At which strain along [11-20] under uniaxial stress does the volume per atom of HfSnS4 (P-3m1) reach 22.490 Å³, within 0.020 Å³? Calculations with r2SCAN+D3(BJ) in GPAW 26.7.0 are used to answer this question. Within this study, a crystal can be computed at -1.6, -0.8, 0, +0.8 and +1.6 % only.

Starting at 0 % gives a value of 22.598 Å³.

It is well established that stretching a crystal usually gives it more volume. As the current result was too high, the setting −1.6 % was the sensible next choice, and it returned 22.381 Å³.

A straight line through the last two runs reaches the target at about −0.80 %. The nearest available setting is −0.8 %, which gives 22.488 Å³.

That is close enough to the target of 22.490 Å³, so the search stops after three runs.